For FeGe2 (I4/mcm), we want the biaxial strain in the (001) plane that gives a maximum atomic spin moment of 1.27 μB within 0.01 μB. Calculations with PBEsol in GPAW 26.7.0 with local orbitals settle this. Only the settings -2, -1, 0, +1 and +2 % are available for runs.

We start at 0 % and obtain 1.23 μB.

We are below the target and cannot yet tell which way to move, so we run at +2 %. The result is 1.34 μB.

From the last two runs, a linear estimate places the target at about +0.7 %. At +1 %, the nearest available setting, we obtain 1.29 μB.

The target of 1.27 μB lies between the results for 0 % and +1 %, which are neighbours among the available settings. Neither is within the tolerance, so the search ends without a match. +1 % comes closest, at 1.29 μB, and linear interpolation puts the target near +0.7 %.

All of the runs mentioned so far are collected below in the order they were made.

| strain (%) | max. spin moment of an atom (μB) |
|---|---|
| 0 | 1.23 |
| 2 | 1.34 |
| 1 | 1.29 |